### Selecting a crystal from crystals of space group R-3m that contain oxygen by its elastic constant C11

To find which of 10 crystals of space group R-3m that contain oxygen reaches an elastic constant C11 of 377.30 GPa within 8.00 GPa, the candidates are calculated in turn with MACE-MPA-0 in MACE. For each candidate, the formation energy is already known from previous calculations and is listed below.

| candidate | formation energy (eV/atom) |
|---|---|
| Li7AgO4 | -1.445 |
| YCuO2 | -2.504 |
| Zr2HfNb2O10 | -3.087 |
| Zn2Ga3InO8 | -1.847 |
| Mg5Hg2O7 | -2.037 |
| RbKSn2O3 | -1.556 |
| LiTiO2 | -2.739 |
| Mg4SnO5 | -2.391 |
| CuScO2 | -2.509 |
| RbKCd2O3 | -0.886 |

Previous results for crystals of space group R-3m that contain oxygen point to a common trend, in which candidates with a higher formation energy mostly have a lower elastic constant C11. This trend is used to pick the next candidate.

The first crystal to be calculated is RbKSn2O3, and the result is 66.51 GPa. The result is below the target. The search therefore moves to a crystal with a lower formation energy, Zr2HfNb2O10 (-3.087 eV/atom), which gives 377.39 GPa. This crystal is the one that was looked for, so the search ends here.